Question: for which biaxial strain in the (001) plane is the density of Sr2ZrRuO6 (I4/m) equal to 5.833 g/cm³, within 0.020 g/cm³? I settle it with calculations at the PBEsol level in GPAW. Runs are only possible at 0, +1.2, +2.4 and +3.6 %.

My first calculation is at +1.2 %, and the result is 5.926 g/cm³.

The result is too high. I know that stretching a crystal usually lowers its density, so the next setting is +2.4 %. It gives 5.822 g/cm³.

This is within the tolerance, so the search ends here after two runs.